## Locating a desired value of mean nearest-neighbour distance among crystals of space group P3m1

Among 11 crystals of space group P3m1, a crystal with a mean nearest-neighbour distance of 2.18 Å, within 0.02 Å, was sought by calculating the mean nearest-neighbour distance of one candidate after another with r2SCAN in the unnamed code.

The candidates are listed below together with their known mean atomic masses.

| candidate | mean atomic mass (u) |
|---|---|
| CdS | 72.23 |
| CdHgSnSe3 | 111.44 |
| HfMo5CN5 | 61.69 |
| VWCN | 65.20 |
| Ga3As2P | 65.00 |
| AlGa2P3 | 43.23 |
| Nb4CN3 | 53.21 |
| Cd4Te2SeS | 101.98 |
| TiSi5C6 | 21.70 |
| Zr3HfAl2C2 | 66.27 |
| InCuO2 | 52.59 |

Earlier results for crystals of space group P3m1 show that those with a higher mean atomic mass mostly have a larger mean nearest-neighbour distance, and this trend guided the choice.

Starting with TiSi5C6, the calculation gives a mean nearest-neighbour distance of 1.90 Å. This is too low, so a crystal with a higher mean atomic mass is taken next: InCuO2, with a mean atomic mass of 52.59 u. It gives 2.06 Å. The straight line connecting the two most recent results reaches the target at a mean atomic mass of about 75.76 u, so CdS, with 72.23 u, is calculated next. It gives 2.55 Å. A straight line through the last two results puts the target at a mean atomic mass of about 57.40 u. Of the remaining candidates, Nb4CN3 comes closest with 53.21 u, and it gives 2.20 Å. This crystal is therefore the one that was sought, and the search ended there.